Which of 13 crystals of two elements comes to a volume per atom of 12.705 Å³, within 0.400 Å³, is found by calculating the candidates one after another with LDA in SIESTA 5.4.2.

We already know the mean atomic mass of all candidates. The table lists it.

| candidate | mean atomic mass (u) |
|---|---|
| Ni3Sn (Pmmn) | 73.7 |
| TlP (CsCl type) | 117.7 |
| HfZn3 (Cu3Au type) | 93.7 |
| SiO2 (fluorite) | 20.0 |
| NbB (Cmcm) | 51.9 |
| Hf2Au (I4/mmm) | 184.7 |
| NbAl5 (P-3m1) | 38.0 |
| LiIr (WC type) | 99.6 |
| InP (WC type) | 72.9 |
| GeO2 (CdI2 type) | 34.9 |
| Si5C3 (P-43m) | 22.1 |
| VCr3 (Fm-3m) | 51.7 |
| IrSi (Pnma) | 110.2 |

Earlier results for crystals of two elements show that those with a higher mean atomic mass mostly have a larger volume per atom as well. This trend guides the choice among the candidates.

First in line is TlP, with a result of 21.373 Å³.

Too high, so we move to a lower mean atomic mass. The choice is Si5C3, whose mean atomic mass is 22.1 u, and its result is 12.356 Å³.

This result is within the tolerance, and so this crystal is the answer to the search.